Which of 13 crystals that contain gadolinium has a mean nearest-neighbour distance of 2.50 Å, within 0.03 Å? To answer this, the candidates are calculated one at a time with PET-OMat-S in UPET 0.3.1. The candidates and their known values of mean atomic mass are shown below.

| candidate | structure | mean atomic mass (u) |
|---|---|---|
| LiGdHg2 | Heusler | 141 |
| GdMgCo4 | F-43m | 70 |
| GdGa | Cmcm | 113 |
| Gd2TiCoO6 | Fm-3m | 52 |
| GdGa3O6 | R3 | 46 |
| Gd3SbC | Pm-3m | 121 |
| GdInN2 | R-3m | 75 |
| GdYN2 | P-6m2 | 69 |
| GdAlCu | P6_3/mmc | 83 |
| KGdIr2Se6 | P4/mmm | 105 |
| GdNi2Si3 | P6/mmm | 60 |
| GdCrGe3 | P6_3/mmc | 85 |
| Gd2PSe | R-3m | 106 |

The choice is guided by earlier results. For crystals that contain gadolinium, those with a higher mean atomic mass mostly show a larger mean nearest-neighbour distance. The first calculation is for GdAlCu. Its mean nearest-neighbour distance is 2.75 Å. The value is too high. So the search moves to a lower mean atomic mass. The next candidate is GdNi2Si3 (60 u), which gives 2.50 Å. This crystal is the one sought. The search took two runs.